Among 11 crystals of four elements, the one sought has a minimum direct gap of 1.85 eV, allowing 0.05 eV. Its minimum direct gap is obtained candidate by candidate with PBEsol+D3 in GPAW. All structures were first relaxed with PBE+D3(BJ). The mean atomic mass of each candidate is already known:

```
candidate	structure	mean atomic mass (u)
GaInTeSe	R3m	98
Sb2TeSeS	R3m	96
AlB3P2N2	Cm	19
BiSbTeSe2	C2/m	123
LiAuICl	Pmm2	92
CuSbPCl	P3m1	63
NaAuICl	Pmm2	96
Sb2SeSI2	Pmn2_1	101
GaAgH4O4	P2/m	25
BiSbTeSe2	R3m	123
In6Te2Se3S	Cm	101
```

Within crystals of four elements, earlier results link a higher mean atomic mass to a smaller minimum direct gap in most cases, which guides the choice of candidates.

1. For BiSbTeSe2 (C2/m), the first candidate, the calculation gives 0.22 eV.
2. With the result too low, GaAgH4O4 is chosen for its lower mean atomic mass of 25 u. It returns 0.93 eV.
3. Since the result falls short of the target, AlB3P2N2 follows, its mean atomic mass being lower at 19 u. The result is 1.82 eV.

This is the crystal the search was looking for, found after three runs.